## Finding the pressure that gives Y2MnFeO6 (P-6m2) a chosen net spin moment per atom

What pressure gives Y2MnFeO6 (P-6m2) a net spin moment per atom of 0.803 μB, within 0.005 μB? PBEsol calculations in the unnamed plane-wave code provide the answer. The choice is limited to 0, 4, 8 and 16 GPa, since runs are possible only there.

The search starts at 16 GPa, which gives 0.724 μB. Too low at the end of the range: the first run leaves only one side to search. Running 8 GPa next gives 0.779 μB. Through the last two results, a straight line meets the target at about 4.5 GPa, so the next run is at 4 GPa. It gives 0.804 μB. The search therefore ends, since the result is within the tolerance.

Below, each run appears in the order in which it was made.

```
pressure (GPa)  net moment per atom (μB)
16                                 0.724
8                                  0.779
4                                  0.804
```